The task is to find the share of Al replaced by Cd that brings the lattice parameter c of Al4GaAs5 (Cm) to 10.03 Å, within 0.02 Å. Each run is a GFN1-xTB calculation in tblite. Only the settings 0, 8.33, 12.5 and 25 % are open to us.

First run: at 8.33 %, the result is 9.78 Å. The value lies below the target. One point does not fix the direction. So we try 25 % next, which gives 10.04 Å. This meets the target within the tolerance. The search took two runs. To hit exactly 10.03 Å, interpolation suggests a setting of about 24.36 %.